This search looks for the biaxial strain in the (001) plane at which Hf2SiGeO8 (P-4m2) has a volume per atom of 11.734 Å³, within 0.009 Å³. Each run uses PBEsol in VASP. Runs are available only at 0, +0.5, +1 and +1.5 %.

The first run, at +0.5 %, gives 11.794 Å³. The last result was too high. The next setting was chosen on the side indicated by a known effect. That effect is that stretching a crystal usually gives it more volume. With 0 %, the value is 11.737 Å³. The target of 11.734 Å³ is reached within the tolerance. The search ends here after two runs.